Matching a required formation energy within a set of crystals of space group I-4m2

The task is to find which of 9 crystals of space group I-4m2 has a formation energy of 0.4480 eV/atom, within 0.1000 eV/atom. The formation energy is calculated for one candidate at a time with PBEsol in VASP.

For all candidates, the mean atomic mass is known beforehand:

| candidate | mean atomic mass (u) |
|---|---|
| Ge4Sn | 82 |
| In3SbN2 | 82 |
| In3P2N | 70 |
| NbNiSi2 | 52 |
| Ga2BAsP2 | 48 |
| ZrHfSi2O8 | 38 |
| LaEuV2O8 | 43 |
| ZnCd2SeS2 | 72 |
| W4CS | 130 |

Earlier results for crystals of space group I-4m2 show that those with a higher mean atomic mass mostly have a higher formation energy. The search uses this to choose the next candidate.

The first run, for Ge4Sn, yields a formation energy of 0.0364 eV/atom. To raise the result, the search moves to a higher mean atomic mass, choosing W4CS (130 u). Its result is 0.4377 eV/atom. The result is close enough to the target, and the search stops at this crystal.